### Search over pressure for a target band gap of K2ScTlBr6 (Fm-3m)

For K2ScTlBr6 (Fm-3m), the question is which pressure gives a band gap of 1.67 eV within 0.05 eV. Each run is a WC calculation in ABINIT 10.8.3. Before these calculations, all structures had been relaxed with PBEsol. The entries for this crystal cover 0, 2, 4 and 8 GPa and no other settings.

A first calculation at 0 GPa yields 2.72 eV. Because the first run, at the end of the range, gave too high a value, all remaining candidates lie on one side. The next is 2 GPa, with a result of 2.37 eV. Right direction, not far enough: the next run is at 8 GPa, giving 1.68 eV. The result meets the target of 1.67 eV within the tolerance. The search is complete.